The aim is to determine the biaxial strain in the (0001) plane at which the strain normal to the plane of K2PtC2 (P-3m1) reaches 0.089 % to within 0.007 %. The question is addressed through calculations with PET-OMat-S+D3(BJ) in UPET. Runs were possible at -2, -1, +1 and +2 % only, and the discussion below is confined to these settings.

Beginning at +2 %, the first run returns −0.053 %. At −1 %, the calculation gives 0.037 %. This setting was selected because the preceding value was too low and because a crystal that is stretched in a plane usually gets thinner across it. Linear estimation from the two latest runs suggests a setting of about −2.7 %. The nearest available choice, −2 %, is calculated next and yields 0.087 %. The result agrees with the target of 0.089 % to within the tolerance, so no further runs are required.